Which of 11 crystals that contain magnesium has a minimum direct gap of 1.05 eV, within 0.08 eV? The minimum direct gap is calculated with revTPSS in VASP, one candidate at a time. Relaxation of the crystal structures was done first, with PBE. The mean atomic mass of each candidate is already known:

```
candidate            mean atomic mass (u)
ScAlMgO4 (R3m)                       22.9
KLaMgMoO6 (F-43m)                    39.4
Mg2SiSnAs4 (C2)                      61.9
Mg3ZnO4 (Pm-3m)                      25.3
MgSnP2 (I-42d)                       51.2
MgCdW2O8 (P2)                        52.7
Mg3ZnO4 (P4/mmm)                     25.3
Ba2Li2Mg2O5 (P-3m1)                  37.9
Mg3Al2N4 (C2/c)                      20.3
Mg2SiSnN4 (C2)                       31.4
NaLaMgMoO6 (F-43m)                   37.8
```

For crystals that contain magnesium, earlier results link a higher mean atomic mass to a smaller minimum direct gap in most cases. The choice of the next candidate follows this trend.

1. Starting with NaLaMgMoO6, the result is 1.98 eV.
2. The value is too high. With a higher mean atomic mass of 51.2 u, MgSnP2 is next and gives 1.38 eV.
3. By a linear estimate, the target lies at a mean atomic mass of about 58.6 u. The next candidate is Mg2SiSnAs4, nearest at 61.9 u, with a result of 1.06 eV.

Its result meets the target of 1.05 eV within the tolerance, and the search among the crystals ends.